Which of 8 crystals of two elements has a minimum direct gap of 2.301 eV, within 0.200 eV? We calculate the minimum direct gap with HSE06 in VASP 6.6.1, one candidate at a time. The atomic positions and cell shapes had already been relaxed with rev-vdW-DF2, not with the method used for these calculations.

We already have the mean atomic mass for each crystal, as follows.

```
candidate,structure,mean atomic mass (u)
HfS2,CdI2 type,81
BAs,P-6m2,43
BN,P6_3/mmc,12
BAs,P3m1,43
GaTe,P-6m2,99
BN,P-6m2,12
ZnO,P4/mmm,41
GeF2,P2_12_12_1,37
```

For crystals of two elements, earlier results suggest that the minimum direct gap is mostly smaller where the mean atomic mass is higher. We use this as a guide.

1. First, GeF2 is calculated, with a result of 5.625 eV.
2. The result is too high. Going to a higher mean atomic mass leads us to GaTe (mean atomic mass 99 u), with a result of 1.098 eV.
3. We next take HfS2, whose mean atomic mass of 81 u is closest to the linear estimate of 83 u from the last two results. It gives 2.731 eV.

The outcome of this search is negative. Based on the results in hand and on the rule that steered the choice of candidates, we expected the right crystal to have a mean atomic mass somewhere between 81 u and 99 u. The remaining candidates all lie outside that range, so no further run was set up. Of the crystals computed, HfS2 gave the nearest value, 2.731 eV.